Finding the biaxial strain in the (001) plane at which W (bcc) reaches a target strain normal to the plane

To answer at which biaxial strain in the (001) plane the strain normal to the plane of W (bcc) reaches 2.49 % within 0.20 %, runs with AM05 in VASP 6.6.1 are carried out. Only the settings -3, -1.5, +1.5 and +3 % were available for the runs.

First, +1.5 % is tried, giving -1.15 %.
It is known that a crystal that is stretched in a plane usually gets thinner across it. With the present value too low, the next run therefore uses -1.5 %, which yields 1.20 %.
A straight line through the last two runs reaches the target at about -3.1 %. The nearest available setting is -3 %, and it gives 2.48 %.
Here the tolerance is met, and the search stops after three runs in total.